Finding the biaxial strain in the (100) plane at which WSnO5 (Pmc2_1) reaches a target band gap

Using PBE in Quantum ESPRESSO, we search for the biaxial strain in the (100) plane at which the band gap of WSnO5 (Pmc2_1) equals 2.064 eV within 0.005 eV. Before these calculations, all structures were relaxed with PBEsol. The available runs cover 0, +1, +2 and +3 %, and no other settings.

At 0 %, the first calculation gives 2.120 eV. With +1 %, the next run gives 2.097 eV. This is the only direction left, because the first run used the last setting at one end of the range and its value was too high.

Fitting a straight line through the last two runs gives about +2.4 % for the target. The next run is therefore at +2 %, the nearest available setting, and gives 2.064 eV. We are within the tolerance now, so the search stops here after three runs.

Here are all of these runs together, in the order we carried them out.

```
strain (%),band gap (eV)
0,2.120
1,2.097
2,2.064
```